# Determination of the pressure at which Hf3C2 (P6_3/mmc) attains a specified lattice parameter c

This record addresses the following question: at which pressure does the lattice parameter c of Hf3C2 (P6_3/mmc) reach 16.293 Å, within 0.020 Å? The answer is determined by calculations with SevenNet-0 in SevenNet 0.13.0. Calculations are available only at the following settings: 0, 1.5, 3 and 6 GPa.

At 0 GPa, the initial calculation yields 16.705 Å.

As pressure usually shortens the lattice parameters, and the value obtained so far was too high, the search continued with 3 GPa. The result was 16.453 Å.

From the last two points, a linear estimate puts the target at roughly 4.9 GPa. The nearest setting is 6 GPa, where the result is 16.293 Å.

The result is close enough to 16.293 Å, so no further runs are needed. The search took three runs.